Among 10 crystals that contain tin, one is sought whose formation energy equals -0.808 eV/atom, to within 0.080 eV/atom. Candidates are calculated one after another with r2SCAN+rVV10, using the unnamed plane-wave code. The volumes per atom of the candidates are known from previous calculations and are given below.

```
candidate	volume per atom (Å³)
In2CdSnO6 (P-6m2)	13.598
SiGe2SnO8 (Cmm2)	9.513
Ge3Sn5O8 (Imm2)	15.900
SnPbBr4 (P4/nmm)	30.290
MoSnSeS3 (Pm)	21.961
MoSnTe4 (P-6m2)	28.435
HfSiSn2O8 (P2)	10.771
SnSO (P4/nmm)	15.751
Ni4Sn2BiSb (I4/mmm)	18.023
MgGe3Sn2O6 (Pmm2)	15.307
```

Earlier results for crystals that contain tin show that those with a larger volume per atom mostly have a higher formation energy, and this tendency guides the choice of candidates. The search begins with MgGe3Sn2O6, for which the calculation gives -1.433 eV/atom. Since the value falls short of the target, the search turns to a crystal with a larger volume per atom, namely MoSnSeS3 (21.961 Å³). The result is -0.441 eV/atom. According to a straight line through the two most recent results, the target corresponds to a volume per atom of about 19.499 Å³. The candidate closest to this value is Ni4Sn2BiSb, with 18.023 Å³, and it produces 0.154 eV/atom. For Ni4Sn2BiSb, the result moved away from the target in spite of the rule of thumb. Evidently the volume per atom is not all that matters, and further candidates are considered. As the result is too high, SnSO is chosen next, its volume per atom of 15.751 Å³ being smaller. It produces -0.847 eV/atom. SnSO meets the target with a value of -0.847 eV/atom. The search required four runs.